Searching crystals that contain hafnium for a given formation energy

Take 12 crystals that contain hafnium. We're looking for a formation energy of −3.132 eV/atom, to within 0.100 eV/atom. We compute one candidate at a time, with HSE06 in the unnamed plane-wave code. We already know the mean nearest-neighbour distance of each candidate from earlier calculations. Here they are.

| candidate | mean nearest-neighbour distance (Å) |
|---|---|
| BaSrHf2O6 (Imm2) | 2.1926 |
| HfZnCu2Se4 (I-4) | 2.4699 |
| HfZn3Al2Ga (C2/m) | 2.7729 |
| ScHfN2 (R-3m) | 2.2458 |
| Hf4CN2 (I4/mmm) | 2.2372 |
| Hf5Te4 (I4/m) | 2.9185 |
| Hf6Ta2Si2GeC (C2) | 2.6257 |
| HfTaAl4 (F-43m) | 2.7327 |
| HfZn3AlGa2 (C2/m) | 2.7675 |
| Ba2ZrHfO6 (P4/mmm) | 2.2627 |
| ZrHfTi2Si4 (Pm) | 2.5219 |
| Hf2SiSnO8 (Immm) | 1.9025 |

For crystals that contain hafnium, a larger mean nearest-neighbour distance mostly goes with a higher formation energy. That is what earlier results show. So it guides our choice.

The first run is Hf5Te4, and it gives −0.745 eV/atom. The value is too high, so we move to a smaller mean nearest-neighbour distance. We take Ba2ZrHfO6 (2.2627 Å) and get −3.439 eV/atom. That's below the target. We go for a larger mean nearest-neighbour distance: HfZnCu2Se4, with 2.4699 Å. Result: −0.797 eV/atom. Here is where the search stands after three runs. Going by the results and the rule that guided us, the crystal we want should have a mean nearest-neighbour distance between 2.2627 Å and 2.4699 Å. No candidate left to try sits in that window. The closest result was for Ba2ZrHfO6, with −3.439 eV/atom.